To find where the volume per atom of MgSnO2 (P2_1/m) equals 15.689 Å³ within 0.020 Å³, we vary the biaxial strain in the (001) plane and calculate each setting with PBEsol in VASP. We compute this quantity only at -1.5, -1, -0.5 and 0 %.

The search begins at −1.5 %, which yields 15.571 Å³.

The value so far is too low. Since stretching a crystal usually gives it more volume, the next run uses −1 %, which gives 15.678 Å³.

This result lies within the tolerance, and the search ends.